## TiSe5 (Cmcm): pressure required for a target lattice parameter b

The aim is the pressure that brings the lattice parameter b of TiSe5 (Cmcm) to 13.038 Å, within 0.020 Å. Calculations with r2SCAN+D3(BJ) in VASP 6.6.1 answer this. The accessible settings are limited to 0, 0.5, 1 and 1.5 GPa.

Starting at 0 GPa, the result is 13.401 Å. The value so far is too high. Since pressure usually shortens the lattice parameters, the next setting is 1 GPa, which gives 13.138 Å.

From a straight line through the last two results, the target lies at about 1.38 GPa. We run at 1.5 GPa, the nearest setting available, and obtain 13.037 Å. This meets the target within tolerance, which ends the search.

All runs described above are listed below in the order in which they were performed.

```
pressure (GPa)	b (Å)
0	13.401
1	13.138
1.5	13.037
```